The pressure required for WO3 (Pbcn) to have a lattice parameter a of 7.1173 Å, within a tolerance of 0.0200 Å, is found through a series of r2SCAN+SOC calculations in the unnamed code. Runs can be carried out at 0, 4, 8 and 12 GPa, and at no other setting.

At 0 GPa, the initial run gives 7.4619 Å. It is known that pressure usually shortens the lattice parameters. As the result so far is too high, the search moves to 8 GPa, where the value is 7.1459 Å. The value moved toward the target without reaching it, and the search continues further at 12 GPa, which gives 7.0699 Å. Between the neighbouring settings 8 GPa and 12 GPa the result passes the target of 7.1173 Å, yet neither value is within the tolerance. The best available approximation is 8 GPa, which gives 7.1459 Å. Linear interpolation places the target at roughly 9.5 GPa.